Which of the crystals of space group P4/nmm that contain oxygen has the wanted maximum zone-centre phonon frequency without LO shift

Which of 10 crystals of space group P4/nmm that contain oxygen has a maximum zone-centre phonon frequency without LO shift of 545.16 cm⁻¹, within 30.00 cm⁻¹? To find out, we calculate the maximum zone-centre phonon frequency without LO shift with PBE in VASP for one candidate after another.

For all candidates the mean atomic mass is already known. It is listed here.

| candidate | mean atomic mass (u) |
|---|---|
| LaCuTeO | 86.5 |
| BaO | 76.7 |
| NbPO5 | 29.1 |
| NaLaSO | 52.5 |
| LaCuSO | 62.6 |
| LaCuSeO | 74.4 |
| SrAgOF | 57.6 |
| WO3 | 58.0 |
| CeClO | 63.9 |
| MgSnO2 | 43.8 |

Earlier results for crystals of space group P4/nmm that contain oxygen show that those with a higher mean atomic mass mostly have a lower maximum zone-centre phonon frequency without LO shift. This guides the choice of the next candidate.

We start with LaCuSO. Its maximum zone-centre phonon frequency without LO shift is 449.73 cm⁻¹. Since the value falls short of the target, SrAgOF was taken next because of its lower mean atomic mass of 57.6 u. The result is 357.88 cm⁻¹. SrAgOF moves the result away from the target, against what its mean atomic mass would suggest. The search continues with this in mind. Since the value falls short of the target, MgSnO2 was taken next because of its lower mean atomic mass of 43.8 u. The result is 540.13 cm⁻¹. So this is the crystal that was looked for, and no further candidates need to be checked.